# Uniaxial stress of MgO (rock salt) as a function of strain along [001] under uniaxial stress

This search looks for the strain along [001] under uniaxial stress that gives MgO (rock salt) a uniaxial stress of -4.39 GPa, with a tolerance of 0.40 GPa. All runs use rigid-ion Morse in LAMMPS. Runs are available only at -1.6, -0.8, +0.8 and +1.6 %.

A first calculation at +0.8 % yields 1.82 GPa.

It is known that more stretching needs more tensile stress. The value so far being too high, -1.6 % was chosen next and gave -4.24 GPa.

This lies within the tolerance of the target, so the search ends.